**Which pressure gives TlBi (CsCl type) the wanted density**

Using r2SCAN in VASP 6.6.1, I searched for the pressure at which TlBi (CsCl type) has a density of 11.36 g/cm³, to within 0.02 g/cm³. The available runs cover 0, 0.5, 1 and 1.5 GPa and nothing in between.

My first calculation is at 0 GPa. It gives 11.10 g/cm³. At this point the value was too low, and it is known that pressure raises the density. Following that, I tried 1 GPa, which gave 11.36 g/cm³. This result meets the target within the tolerance, and two runs were enough.